For K3TaNb2O9 (Amm2), the biaxial strain in the (100) plane was sought at which the effective electron mass equals 0.63 mₑ to within 0.01 mₑ, using GPAW with PBEsol. Only the settings 0, +1.5, +3 and +4.5 % can be used for the runs.

The first setting tested was +3 %, giving 0.56 mₑ. The value falls short of the target, and with a single point the direction of change is unknown. A second calculation at +1.5 % gave 0.50 mₑ. A linear estimate from the last two results places the target near +4.7 %. The closest available setting is +4.5 %, which gave 0.62 mₑ. This is within the tolerance of the target, and the search was ended after three runs.